# Selecting from crystals of space group P3m1 that contain sulfur by volume per atom

Among 11 crystals of space group P3m1 that contain sulfur, the search looks for a volume per atom of 18.6 Å³, within 0.3 Å³. Each candidate receives its own calculation with SevenNet-0 in SevenNet 0.13.0.

The following table lists the mean atomic mass of each candidate, which is already known.

| candidate | mean atomic mass (u) |
|---|---|
| CdCu3S4 | 54 |
| Cd8Te4Se3S | 105 |
| Zn3HgSe2S2 | 77 |
| CdSiCS | 46 |
| Mg2Zn2SeS3 | 44 |
| ZnHgSeS | 94 |
| Zn2PbSeS2 | 80 |
| ScCuS2 | 43 |
| GaCuS2 | 49 |
| ZnCd2HgS4 | 77 |
| ZrHfSnS6 | 65 |

In earlier results for crystals of space group P3m1 that contain sulfur, the volume per atom is mostly larger when the mean atomic mass is higher. The candidates are chosen with this in mind.

The first candidate is Mg2Zn2SeS3. Its volume per atom is 22.5 Å³. The result exceeds the target. The search moves to a lower mean atomic mass and takes ScCuS2 (43 u), which gives 18.4 Å³. This matches the target of 18.6 Å³, and the search ends after two runs.